The minimum direct gap of AlGaPN (P3m1) as a function of thickness of a film with (11-20) faces, and where it meets the target

For AlGaPN (P3m1), we look for the thickness of a film with (11-20) faces that brings the minimum direct gap to 1.39 eV, allowing a tolerance of 0.05 eV. Each run is a calculation with PBEsol in Quantum ESPRESSO. We should keep in mind that runs can only be made at the following settings: 3.5, 5.2, 7 and 8.7 Å.

At 8.7 Å, the starting point, the result is 0.80 eV. The first run used a setting at one end of the available range, and its value came out too low. Only settings on one side remain, so the next run uses 7 Å. It gives 1.27 eV. Since the change went the right way but not far enough, the next run is at 3.5 Å. It gives 2.52 eV. The runs at 3.5 Å and 7 Å fall on either side of the target. So 5.2 Å is next, and it yields 1.39 eV. That meets the tolerance, and we can stop after four runs.

The following table gathers the runs from the preceding steps, kept in their original order.

| thickness (Å) | minimum direct gap (eV) |
|---|---|
| 8.7 | 0.80 |
| 7 | 1.27 |
| 3.5 | 2.52 |
| 5.2 | 1.39 |